This search looks for the pressure that brings the lattice parameter a of GeO2 (rutile) to 4.39 Å, with a tolerance of 0.01 Å, using PBE calculations run in ABINIT 10.8.3. We were able to run the calculations at 0, 4, 8 and 12 GPa, and at no other settings.

At 4 GPa, the starting point, the result is 4.45 Å. Because pressure usually shortens the lattice parameters, a result that is too high tells us which side of the range to try next. We therefore choose 12 GPa and obtain 4.39 Å. The search is therefore complete after two runs.